### Pressure and the minimum direct gap of BaMgSe2 (R-3m)

At which pressure does BaMgSe2 (R-3m) reach a minimum direct gap of 1.82 eV, to within 0.02 eV? This is settled by LDA calculations run in Elk. Relaxation of the structures was done separately, with PBE, ahead of these runs. Of all possible settings, only 0, 2, 4 and 6 GPa can be used in a run.

Starting point 0 GPa yields 1.69 eV. With the starting run at the edge of the range and its value too low, all remaining candidates lie on one side. Result for 4 GPa: 1.95 eV. Drawing a straight line through the two latest results puts the target at about 2.0 GPa, so 2 GPa is used as the nearest available setting. Result: 1.83 eV. This meets the tolerance. Search finished.